# A crystal with the target elastic constant C44 among crystals of space group P-3m1

This entry records a search among 9 crystals of space group P-3m1 for an elastic constant C44 of 13.7 GPa, within 0.8 GPa. I run r2SCAN+rVV10 in the unnamed plane-wave code for one candidate at a time.

The volume per atom of each candidate is known from earlier calculations:

| candidate | volume per atom (Å³) |
|---|---|
| NiH2O2 | 7.5 |
| Ga2CoS4 | 19.0 |
| CaPb3I8 | 41.9 |
| In2SeS | 27.9 |
| SnPb2I6 | 41.8 |
| MnGa2S4 | 20.6 |
| ScAlCu2O4 | 11.2 |
| Sc4GeTe7 | 29.5 |
| NbSnS4 | 21.3 |

In earlier results for crystals of space group P-3m1, the volume per atom and the elastic constant C44 mostly move in opposite directions, with a larger volume per atom usually meaning a lower elastic constant C44. This guides my choice.

The first candidate is NiH2O2, and its elastic constant C44 comes out as 39.4 GPa. The result is too high. Next is SnPb2I6, whose volume per atom is larger at 41.8 Å³, and it gives 6.7 GPa. The result is too low. Next is Sc4GeTe7, whose volume per atom is smaller at 29.5 Å³, and it gives 14.3 GPa. I stopped here, since this crystal fits the target of 13.7 GPa.